We want to find, among 8 crystals that contain silver, one with a formation energy of -0.561 eV/atom, give or take 0.060 eV/atom. Candidates are calculated one after another with PBE+D3(BJ) in ABINIT. The following table lists the candidates together with their mean atomic mass, known beforehand.

| candidate | structure | mean atomic mass (u) |
|---|---|---|
| NaAg3I4 | P-43m | 106.8 |
| AgSbBr4 | R-3m | 91.5 |
| KAlAgF5 | Pmmm | 33.6 |
| AgF2 | P2_1/c | 48.6 |
| AgBiO2 | P4mm | 87.2 |
| AgBiBr4 | R-3m | 106.1 |
| InAgI4 | P2/m | 121.7 |
| AlAg2F5 | P4/mmm | 42.2 |

Among crystals that contain silver, a higher mean atomic mass has mostly gone with a higher formation energy in earlier results. We use this to choose the next candidate. Starting with AlAg2F5, the result is -2.157 eV/atom. Since the value is too low, a crystal with a higher mean atomic mass comes next. That is AgBiBr4, at 106.1 u, and it yields -0.546 eV/atom. This is the crystal in question, found after two runs.